Finding a given density within crystals that contain vanadium

Among 10 crystals that contain vanadium, one with a density of 6.9 g/cm³, within 0.2 g/cm³, is sought. Each candidate gets a separate PBE calculation in GPAW 26.7.0.

For guidance, the mean atomic mass of each candidate is given here.

```
candidate    structure  mean atomic mass (u)
NbVW2Si4Ge4       Pmmm                 76.20
V3Co             Pm-3n                 52.94
V4W4Si3Sn        P-43m                 95.17
VCr4CuS8         F-43m                 41.35
Ti2VSi6           Fmmm                 35.02
TiVSi4          P2_1/m                 35.19
Ta2NbVO10         Amm2                 47.55
MgV2SiO8          Amm2                 23.52
VCo2Pb         Heusler                 94.00
TaVO5             I4mm                 44.56
```

Within crystals that contain vanadium, earlier results indicate that the density is mostly higher where the mean atomic mass is higher. This guides which candidate comes next.

1. The search starts with TaVO5, which gives 4.2 g/cm³.
2. A higher mean atomic mass should raise the result, so NbVW2Si4Ge4 (76.20 u) follows and gives 8.6 g/cm³.
3. A lower mean atomic mass should lower the result, so V3Co (52.94 u) follows and gives 7.0 g/cm³.

This crystal is the one sought, and the search ends.